This entry searches 11 crystals of two elements for one whose cohesive energy is 3.56 eV/atom to within 0.10 eV/atom. Candidates are calculated one after another with AFQMC, using the unnamed code with VASP 6.6.1. Values of the volume per atom from earlier calculations are available for all candidates and are shown below.

| candidate | structure | volume per atom (Å³) |
|---|---|---|
| MgO | CsCl type | 9.059 |
| Be2C | antifluorite | 6.758 |
| CaO | rock salt | 13.866 |
| MgSe | zinc blende | 26.049 |
| CdF2 | fluorite | 12.946 |
| MgSe | rock salt | 20.225 |
| K2O | antifluorite | 21.617 |
| SiC | zinc blende | 10.359 |
| BeS | zinc blende | 14.335 |
| CdS | zinc blende | 24.943 |
| CaF2 | fluorite | 13.462 |

For crystals of two elements, earlier calculations indicate that where the volume per atom is larger, the cohesive energy is mostly lower. This trend steers the search.

1. The crystal CaO comes first, and its cohesive energy turns out to be 5.51 eV/atom.
2. As the result is too high, the search moves to a larger volume per atom and takes CdS (24.943 Å³), which comes out at 2.86 eV/atom.
3. A linear estimate through the previous two points places the target at a volume per atom near 22.017 Å³. Of the untried candidates, K2O with 21.617 Å³ lies closest and comes out at 2.66 eV/atom.
4. With K2O the value went the wrong way, despite what the volume per atom suggested, so more than the volume per atom is at work here. Further candidates follow. Since the result lies below the target, the next candidate should have a smaller volume per atom. The crystal BeS, with 14.335 Å³, gives 4.57 eV/atom.
5. The last two results, taken on a straight line, point to a volume per atom of about 18.186 Å³, so MgSe (rock salt) is chosen, whose volume per atom of 20.225 Å³ is closest among those left. It gives 3.59 eV/atom.

This result lies within the tolerance, and the crystal is the one sought.